# A target formation energy among crystals that contain hafnium

Which of 11 crystals that contain hafnium has a formation energy of -2.4527 eV/atom, within 0.1000 eV/atom? To find out, I calculated the formation energy with LDA in SIESTA 5.4.2 for one candidate after another.

For reference, this table shows the volume per atom of each candidate from earlier calculations.

\begin{tabular}{lrr}
\hline
candidate & structure & volume per atom (Å³) \\
\hline
Zr4HfN5 & R-3m & 11.55 \\
HfNiSi & half-Heusler & 15.25 \\
BaHf2PbO6 & P4/mmm & 13.77 \\
HfPtGe & half-Heusler & 18.57 \\
ZrHf2NbO8 & C222 & 13.42 \\
Sr2HfRuO6 & P4/mbm & 12.22 \\
HfTa2WSi4 & Pm & 14.93 \\
Zr2HfS6 & P-3m1 & 17.88 \\
Hf2NbW2N5 & Cm & 10.51 \\
HfTi2N3 & C2/c & 9.90 \\
SrHfBi6 & P4/mmm & 28.87 \\
\hline
\end{tabular}

Among crystals that contain hafnium, the earlier calculations mostly pair a larger volume per atom with a higher formation energy. I applied this rule only to crystals that contain hafnium when choosing the next candidate. I started with Hf2NbW2N5, whose formation energy came out as -1.5405 eV/atom. The value lies above the target, so I went on to HfTi2N3, whose volume per atom is smaller (9.90 Å³). It gave -2.4006 eV/atom. This crystal is the one I was looking for, so the search ends here.